At what strain along [100] under uniaxial stress does Nb2O5 (Cmmm) reach a transverse strain of 0.75 %, within 0.07 %? Calculations with WC in SIESTA can answer that, as follows. The set of settings is fixed at -2.4, -1.2, +1.2 and +2.4 %, and runs outside that set are not possible.

At +1.2 % the result is -0.37 %.
Here it helps to recall that a crystal that is stretched in one direction usually shrinks across it. The value is currently too low, so the next run uses -2.4 % and gives 0.80 %.
This result is close enough to 0.75 %, and the search ends after two runs.
Between the runs, an interpolation gives about -2.25 % as the setting for exactly 0.75 %.